### Screening crystals of space group Pnma for a chosen band gap

The problem is to find which of 9 crystals of space group Pnma has a band gap of 5.493 eV, within 0.200 eV. The band gap is calculated with PBEsol in VASP, for one candidate at a time. Before these calculations, the structures were relaxed with a different method, PBE. The known values of the mean atomic mass for the candidates are given in the following table.

```
candidate  mean atomic mass (u)
SnSeO5                       40
BaCO3                        39
YF3                          36
TiPtSi                       90
ZrPtSi                      105
BaZrS3                       65
ZrTe                        109
SrCO3                        30
KClO3                        25
```

Since earlier results for crystals of space group Pnma show that a higher mean atomic mass mostly accompanies a smaller band gap, we let the mean atomic mass guide the choice.

The first calculation, for ZrTe, yields a band gap of 0.000 eV. Since the value is too low, the next candidate should have a lower mean atomic mass. We choose SnSeO5 (40 u), which gives 0.000 eV. The value lies below the target, which points to a crystal with a lower mean atomic mass. For KClO3, with 25 u, the result is 5.462 eV. For KClO3 we obtain 5.462 eV, which satisfies the condition. This concludes the search after three runs.